**Hg3TeSeS (P3m1): mean nearest-neighbour distance controlled by biaxial strain in the (0001) plane**

The target is a mean nearest-neighbour distance of 2.676 Å for Hg3TeSeS (P3m1), to within 0.001 Å. The setting varied is biaxial strain in the (0001) plane, and each run uses PBE in GPAW. Calculations are available only at the following settings: -0.8, 0, +0.8 and +1.6 %.

A first calculation at +1.6 % returns 2.697 Å.

It is known that stretching a crystal usually moves its atoms apart. With the current value too high, the next run uses 0 % and yields 2.683 Å.

Drawing a straight line through the two latest results puts the target near -0.80 %. At -0.8 %, the nearest setting, the result is 2.676 Å.

The search is complete after three runs, since the result lies within the tolerance.